**Finding the pressure that gives Sr2Hg2TeC (P-6) a chosen mean nearest-neighbour distance**

The question is which pressure brings the mean nearest-neighbour distance of Sr2Hg2TeC (P-6) to 2.861 Å, within 0.001 Å. Calculations with PBE+D4 in CP2K 2026.2 answer it. Runs are possible only at 0, 0.5, 1 and 1.5 GPa.

The first run, at 0 GPa, gives 2.879 Å.

The value so far is too high. It is known that pressure usually brings the atoms closer together. This points to 1 GPa. The run there gave 2.861 Å. The target is met at 1 GPa, with 2.861 Å. In total, two runs were needed.